At which pressure does Hf2Pb2N3F3 (Pmmm) reach a volume per atom of 13.6 Å³, within 0.1 Å³? We answer this with r2SCAN+rVV10 calculations in the unnamed plane-wave code. We can run at 0, 4, 8, 12 and 16 GPa only.

At 8 GPa, the first result is 13.9 Å³. It is known that pressure lowers the volume per atom. As the current value is too high, the search moves to 12 GPa and obtains 13.6 Å³. This lies within the tolerance of the target, so the search ends after two runs.